This section determines the biaxial strain in the (001) plane that gives Ba2YInSe5 (Cmc2_1) a mean nearest-neighbour distance of 2.817 Å, within 0.001 Å, from r2SCAN calculations in VASP 6.6.1. The available settings are limited to 0, +1.5, +3 and +4.5 %.

A first run at +3 % gives a value of 2.822 Å. So far the result is too high. From physics, stretching a crystal usually moves its atoms apart. This points to 0 %, and the run gives 2.812 Å. The last two runs define a straight line that meets the target at about +1.5 %. We therefore calculate at +1.5 %, the nearest option, which gives 2.817 Å. This lies within the tolerance of the target, and the search ends here.